Calculations with PBEsol in SIESTA 5.4.2 are used to find, among 11 crystals that contain lithium, a crystal whose formation energy equals -1.1228 eV/atom to within 0.0600 eV/atom. Only one candidate is calculated at a time.

For each candidate, the mean nearest-neighbour distance has been obtained in earlier calculations. These values are collected in the table below.

```
candidate	mean nearest-neighbour distance (Å)
LiSbS3 (R3c)	2.51
LiHF2 (R-3m)	1.37
NaLi2Sb (Heusler)	2.94
Li16Nb2N8O (R-3)	2.01
Li2MnCoP2 (P-4m2)	2.34
NaLi5S3 (Imm2)	2.47
NaLiHgTe2 (P-4m2)	2.88
Li4BrN (R-3m)	2.12
CsRbLi4Cl6 (C2/m)	2.58
Li2AgF4 (Cmmm)	1.92
Li2SnS3 (Cmc2_1)	2.40
```

Earlier results for crystals that contain lithium show that those with a larger mean nearest-neighbour distance mostly have a higher formation energy. This was used to guide the choice of candidates.

The first candidate is LiHF2, for which a formation energy of -2.4447 eV/atom is obtained.

This result is too low, so a crystal with a larger mean nearest-neighbour distance is taken next: Li4BrN, with a mean nearest-neighbour distance of 2.12 Å. It gives -0.9982 eV/atom.

Assuming a linear relation between the last two points, the target corresponds to a mean nearest-neighbour distance of roughly 2.06 Å. Among the candidates left, Li16Nb2N8O is closest at 2.01 Å, and it yields -1.0840 eV/atom.

This crystal is thus the one sought, and no further candidates were calculated. In total, three runs were made.